## Screening of crystals that contain aluminium for a target volume per atom

The objective was a volume per atom of 10.6 Å³, within 0.6 Å³, from one of 11 crystals that contain aluminium. Candidates were calculated one after another in UPET with PET-OMat-S. Known values of the mean atomic mass for the candidates are tabulated below.

| candidate | structure | mean atomic mass (u) |
|---|---|---|
| Al3Ru | R-3m | 45.50 |
| AlGa5P6 | Pm | 46.79 |
| Al3GaInSb5 | Pm | 87.43 |
| Sc2AlInN4 | P2/m | 35.97 |
| Al4GaN5 | R3m | 24.77 |
| AlSe | Pnnm | 52.98 |
| Al8CoCu2Rh | P422 | 42.07 |
| Zn2AlNi3 | P4/mmm | 55.64 |
| Al12CuIr3 | Pmm2 | 60.25 |
| Al3Cu | C2/m | 36.12 |
| MnAlNiSi | F-43m | 42.17 |

The candidates were ordered using a trend found in earlier results for crystals that contain aluminium: those with a higher mean atomic mass mostly had a larger volume per atom.

The first candidate was Al3Ru, with a volume per atom of 15.4 Å³. With the result too high, the search moved to a lower mean atomic mass: Sc2AlInN4 (35.97 u), which gave 11.2 Å³. The requirement was met, and no further crystals were examined.